# A target density among crystals that contain selenium

The search asks which of 12 crystals that contain selenium has a density of 7.8 g/cm³, within 0.2 g/cm³. The density is calculated with r2SCAN in VASP 6.6.1, one candidate at a time. The following table lists the candidates together with their mean atomic masses, which were available beforehand.

```
candidate     structure  mean atomic mass (u)
Zn2Pb3Se2S3          Cm                100.65
RhIrSb2Se2         P2_1                116.10
CeCu2BiSe2O2       P4mm                 83.27
TlBiSe2          I4/mcm                142.83
Ga2CuAgSe4          I-4                 78.34
Sn2Pb2Te3Se        Pmmm                139.20
TaSeN            P2_1/c                 91.31
K2SeBr3Cl3          R3m                 55.91
MgCdSe2           P-3m1                 73.66
Mg2Pb2Te3Se        Fmm2                115.60
CdHgSeS            Ima2                106.01
Pd4SeS7              R3                 60.76
```

Earlier results for crystals that contain selenium show that those with a higher mean atomic mass mostly have a higher density, and this guided the choice of candidates. For Sn2Pb2Te3Se, the first crystal tried, the result is 7.2 g/cm³. Since the value lies below the target, the search moves to a higher mean atomic mass and takes TlBiSe2 (142.83 u), which yields 7.7 g/cm³. With this the search ended, since this crystal meets the target of 7.8 g/cm³, after two runs in total.